Calculations with PBEsol+DMFT in w2dynamics, done one candidate at a time, were used to find which of 15 crystals that contain cobalt has a quasiparticle mass enhancement of 2.10, within 0.04. Structures were not relaxed at this level but taken from an r2SCAN relaxation. The DMFT results are for the paramagnetic state at 600 K.

The maximum lasting d-shell moment of each candidate is known from earlier calculations:

```
candidate,max. lasting moment of a d shell (μB)
Al5CoRu4 (P4/mmm),0.150
LiCo2Ge (Heusler),0.144
Hf3VCo4 (Im-3m),1.667
CoRu5Sn6 (C2/m),1.290
CoSn (NiAs type),0.262
AlGa2Co2 (P-3m1),0.205
Al2CoNi (Heusler),0.344
NbCo2Pt (Heusler),0.723
Ta2Co (I4/mcm),0.077
CoGe2 (I4/mmm),0.162
AlCo2Si2 (P-3m1),0.050
Co2Sn3Pb (Fmm2),0.223
CoPtSiGe (Pmc2_1),0.068
TaCo2Si2 (I4/mmm),0.097
CoPtH6 (R-3),0.543
```

Among crystals that contain cobalt, a larger maximum lasting d-shell moment has mostly gone with a larger quasiparticle mass enhancement in earlier results, so the search uses that.

1. Starting with Hf3VCo4, the quasiparticle mass enhancement comes out as 2.40.
2. That is above target. Next is CoRu5Sn6, with a smaller maximum lasting d-shell moment of 1.290 μB. Result: 2.21.
3. Too high. Moving to a smaller maximum lasting d-shell moment, I ran NbCo2Pt (maximum lasting d-shell moment 0.723 μB) and got 2.17.
4. The result is too high. CoPtH6, whose maximum lasting d-shell moment is 0.543 μB and so smaller, gives 2.09.

This crystal meets the target within the tolerance. Total: four runs.